Calculations with PET-OMat-S+D3(BJ) in UPET are used to find the pressure that brings the lattice parameter c of TaAlO4 (P-4m2) to 5.055 Å within 0.009 Å. Calculations are available only at the following settings: 0, 4, 8, 12 and 16 GPa.

The search begins at 12 GPa, which gives 5.009 Å. The value so far is too low. Since pressure usually shortens the lattice parameters, the next run uses 4 GPa, which gives 5.102 Å.

A linear estimate from the last two runs places the target near 8.0 GPa. The run is therefore made at 8 GPa, the closest available setting, and gives 5.053 Å. This satisfies the tolerance, and the search is concluded.